**The formation energy of crystals that contain germanium and the search for a given value**

I searched 14 crystals that contain germanium for a formation energy of -3.016 eV/atom, allowing 0.090 eV/atom. The calculations were made with MACE-MPA-0 in MACE, one candidate after another. As a starting point, here are the volumes per atom of the candidates from earlier calculations.

\begin{tabular}{lr}
\hline
candidate & volume per atom (Å³) \\
\hline
Mg3ZnGe2O8 (R-3m) & 10.6 \\
CoNi2RuGe4 (Pm) & 14.0 \\
Ir4SiGe (P-6m2) & 14.2 \\
Ti3Co3SiGe2 (P-62c) & 13.5 \\
Zr2HfGeO8 (P-4m2) & 11.4 \\
InGeSbS4 (I-4m2) & 22.9 \\
YTaSiGe (Pc) & 18.6 \\
ZrPd3Si2Ge2 (Pm) & 16.7 \\
Hf4Ni7Ge6 (Im-3m) & 14.5 \\
PdGeO2 (P4/mmm) & 12.4 \\
Ni4SiGe (R-3m) & 13.1 \\
Si2GeSnO8 (Cmmm) & 9.5 \\
BaNi2Ge2 (I4/mmm) & 20.8 \\
Hg2Ge2Sb3P (C2) & 29.9 \\
\hline
\end{tabular}

To choose the next candidate, I relied on earlier results for crystals that contain germanium: those with a larger volume per atom mostly show a higher formation energy.

For Hg2Ge2Sb3P, the first candidate, the result was 0.109 eV/atom. The result being too high, the next candidate was Zr2HfGeO8, which has a smaller volume per atom (11.4 Å³). It gave -2.984 eV/atom. The search can stop here, as this crystal matches the target value, -3.016 eV/atom.